# Matching a target density within crystals that contain aluminium

Which of 12 crystals that contain aluminium reaches a density of 4.438 g/cm³ within 0.100 g/cm³? We answer this by calculating each candidate in turn with r2SCAN+D3(BJ) in VASP. For every candidate, we know the mean atomic mass in advance, as the table shows.

```
candidate   structure  mean atomic mass (u)
Al3B5N8         P-6m2                    15
AlB7P8           Pmm2                    22
ZnAl2GeO6       P-6m2                    29
AlSe             C2/m                    53
AlB7As8          Pmm2                    44
AlB7Sb8          Pmm2                    67
InAlSb2           R3m                    96
Al2In2SbN3       P3m1                    56
AlBAs2           Pmm2                    47
AlB3Sb4          Pmm2                    68
Al4SbAs3        P-43m                    57
AlB7N8           Pmm2                    13
```

Among crystals that contain aluminium, a higher mean atomic mass mostly goes with a higher density, according to earlier results. The search uses this to pick the next candidate.

Our first calculation, on AlB7N8, returns 2.330 g/cm³. Since the value lies below the target, we choose a higher mean atomic mass and calculate Al4SbAs3 (57 u), which gives 3.911 g/cm³. A linear estimate from the last two results suggests a mean atomic mass of about 72 u. Among those left, AlB3Sb4 is closest with 68 u. Its result is 4.471 g/cm³. The search therefore ends with this crystal after three runs.